## Locating a chosen basal-plane lattice thermal conductivity at 300 K within crystals of space group R-3m

This section describes how I searched 12 crystals of space group R-3m for a basal-plane lattice thermal conductivity at 300 K of 104.86 W/(m K) (within 4.00 W/(m K)), computing the basal-plane lattice thermal conductivity at 300 K for each candidate in turn with PET-OMat-S in UPET. The table below gives the known mean atomic mass for every candidate.

<table>
<tr><th>candidate</th><th>mean atomic mass (u)</th></tr>
<tr><td>B</td><td>10.81</td></tr>
<tr><td>KYO2</td><td>40.00</td></tr>
<tr><td>Mg3Cd2O5</td><td>37.77</td></tr>
<tr><td>B6O</td><td>11.55</td></tr>
<tr><td>LiScS2</td><td>29.00</td></tr>
<tr><td>KYS2</td><td>48.03</td></tr>
<tr><td>Y2ScAlN4</td><td>38.22</td></tr>
<tr><td>KLaS2</td><td>60.53</td></tr>
<tr><td>KLaTe2</td><td>108.30</td></tr>
<tr><td>KLaSe2</td><td>83.99</td></tr>
<tr><td>KLaO2</td><td>52.50</td></tr>
<tr><td>NaRhO2</td><td>39.47</td></tr>
</table>

Among crystals of space group R-3m, a higher mean atomic mass has mostly gone with a lower basal-plane lattice thermal conductivity at 300 K in earlier results, and I chose candidates accordingly.

Starting with Mg3Cd2O5, I obtain 7.10 W/(m K).

Because this is too low, I picked B next, with a lower mean atomic mass (10.81 u). The calculation yields 105.60 W/(m K).

This crystal is therefore the one I was looking for.